### Searching crystals of space group Pmm2 for a chosen mean nearest-neighbour distance

This search goes through 13 crystals of space group Pmm2 to find one with a mean nearest-neighbour distance of 2.80 Å, within 0.02 Å. Candidates are calculated one by one with PBE, using VASP 6.6.1.

For every candidate, the mean atomic mass is already known. It is listed in the table below.

| candidate | mean atomic mass (u) |
|---|---|
| Pd2PtRuSi8 | 61.14 |
| Al3Sb3AsP5 | 56.33 |
| MnFe2Au | 90.90 |
| TiMoN2 | 42.96 |
| Al3InSbAs2P | 62.29 |
| TaNb3Sb4 | 118.34 |
| Ni5PdSn2 | 79.66 |
| YSc6GaN8 | 33.78 |
| ZnHgSeS | 94.25 |
| SnPbTeS | 121.39 |
| In2SbAs | 106.58 |
| Ni3Cu2AgGe2 | 69.54 |
| KNaLa2Sn4O12 | 50.34 |

Among crystals of space group Pmm2, a higher mean atomic mass mostly goes with a larger mean nearest-neighbour distance, as earlier results show. We use this to choose among the candidates.

Starting with KNaLa2Sn4O12, we obtain 2.20 Å.

The result is below the target. The next choice is a crystal with a higher mean atomic mass: SnPbTeS, at 121.39 u. It gives 2.94 Å.

Linear estimate from the last two results: mean atomic mass about 107.95 u. The nearest remaining candidate, In2SbAs at 106.58 u, gives 2.76 Å.

Linear estimate: a mean atomic mass of about 109.87 u. Nearest candidate left: TaNb3Sb4, with 118.34 u. Result: 2.80 Å.

The value is within the tolerance. This crystal is therefore the one sought, and the search ends after four runs.